Setting the density of Co3Ni2Si10 (C2/m) through the strain along [001] under uniaxial stress

We search for the strain along [001] under uniaxial stress that brings the density of Co3Ni2Si10 (C2/m) to 4.896 g/cm³ ± 0.005 g/cm³. All runs use PBE in SIESTA. Only the settings -2, -1, 0, +1 and +2 % can be used.

A first calculation at 0 % yields 4.870 g/cm³.

The current result is too low. It is known that stretching a crystal usually lowers its density. This points to -1 %, which gives 4.895 g/cm³.

That is close enough to 4.896 g/cm³. No further runs are needed.